### Finding the biaxial strain in the (0001) plane that gives BN (wurtzite) a target density

Runs with GFN1-xTB in tblite 0.8.0 are used to find the biaxial strain in the (0001) plane at which the density of BN (wurtzite) equals 3.360 g/cm³ within 0.009 g/cm³. Calculations are available only at the following settings: 0, +1, +2 and +3 %.

At 0 %, the result is 3.488 g/cm³. The value so far is too high. Since stretching a crystal usually lowers its density, the next run moves to +2 %, which gives 3.362 g/cm³. Here the result meets the tolerance, and the search ends.